Can one of 13 crystals that contain oxygen reach a density of 5.155 g/cm³? A match within 0.200 g/cm³ counts. We test candidates one after another with PBEsol+D3, run in GPAW 26.7.0.

For each candidate, the table shows its known mean atomic mass.

```
candidate	mean atomic mass (u)
LaGaO3 (cubic perovskite)	51.33
LiS2ClO2 (Imm2)	23.08
Al3InO6 (R3)	29.18
Al2O3 (R-3c)	20.39
GaO (I4/mmm)	42.86
BaSnO3 (cubic perovskite)	60.81
Na2SiO3 (Cmc2_1)	20.34
Ca6GeSnO2 (Fm-3m)	46.38
Si2N2O (Cmc2_1)	20.04
ZnO (zinc blende)	40.69
CaCdSn2O6 (R3)	48.59
SO3 (R-3c)	20.01
ZnO (rock salt)	40.69
```

For crystals that contain oxygen, earlier results point one way. When the mean atomic mass is higher, the density is mostly higher too. That helps decide which candidate to try. ZnO (zinc blende) comes first. It gives 5.796 g/cm³. To bring the value down, we need a lower mean atomic mass. LiS2ClO2 has 23.08 u and gives 1.941 g/cm³. To bring the value up, we need a higher mean atomic mass. Al3InO6 has 29.18 u and gives 5.131 g/cm³. That is close enough to 5.155 g/cm³. The search among the crystals ends here.